How to find the share of W replaced by Mo that gives YTaW4 (F-43m) a wanted mean nearest-neighbour distance

We want to find the share of W replaced by Mo at which YTaW4 (F-43m) has a mean nearest-neighbour distance of 2.8152 Å, allowing 0.0009 Å either way. Each run is a calculation with PBEsol in GPAW 26.7.0. Runs are available at 0, 25, 50, 75 and 100 % and at no other settings.

Our starting point is 100 %, which gives 2.8130 Å. The value from the first run, made at the end of the range, is too low. The remaining settings all lie on one side, so 75 % comes next. It yields 2.8153 Å. This result is close enough to the target, so the search stops after two runs.